I looked for the shear strain between [11-20] and [1-100] at which BN (wurtzite) has a minimum direct gap of 8.989 eV, allowing 0.003 eV either way, and used r2SCAN in the unnamed code for every run. The settings are limited to 0, +0.75, +1.5 and +2.25 %, so any run has to use one of them.

The first run, at 0 %, gave 8.996 eV.

The first run, made at the limit of the available settings, produced a value that was too high. All remaining candidates therefore lay on one side of it, and of these I took +0.75 %, which gave 8.989 eV. So +0.75 % is the setting I was looking for: it gives 8.989 eV. The search ended after two runs.